The target is a mean nearest-neighbour distance of 2.320 Å for TaFeS4 (Cmmm), with a tolerance of 0.001 Å. The setting varied is the biaxial strain in the (001) plane. Each run uses PBE in GPAW. Calculations are available only at -0.5, 0, +0.5 and +1 %.

Run 1 is at -0.5 % and gives 2.307 Å.
A result that is too low calls for a change of setting. The change is chosen because stretching a crystal usually moves its atoms apart. 0 % is taken next. It yields 2.313 Å.
A straight line through the last two runs reaches the target at about +0.58 %. The nearest available setting is +0.5 %. It gives 2.320 Å.
This value is close enough to the target. The search is complete.